The lattice parameter a of In2TeSe (single layer) depends on the share of Se replaced by S. We look for the setting that gives 4.105 Å, within 0.004 Å. Each run uses PBEsol in VASP. Our data set gives results at 0, 25, 50, 75 and 100 % only.

We start at 0 %. The result is 4.145 Å.

The first run used a setting at one end of the range and gave a value that is too high. Only settings on one side remain. The next run therefore uses 50 %, which gives 4.106 Å.

This is close enough. We end the search here.